# The strain normal to the plane of Zr3Ge3N8 (C2) as a function of biaxial strain in the (100) plane

To pin down the biaxial strain in the (100) plane at which Zr3Ge3N8 (C2) had a strain normal to the plane of -1.4 %, within 0.1 %, a series of r2SCAN runs was made in VASP. Only a fixed set of settings was available for the simulations: -1, -0.5, +0.5 and +1 %.

The first run, at -1 %, gave 1.4 %. With the current value too high, the search drew on a basic fact: a crystal that is stretched in a plane usually gets thinner across it. Following it, the next run was made at +0.5 % and gave -0.7 %. According to a linear estimate from the last two points, the target lay at about +1.00 %. The run at +1 %, the nearest setting, gave -1.4 %. That was close enough to -1.4 %, and the search ended after three runs.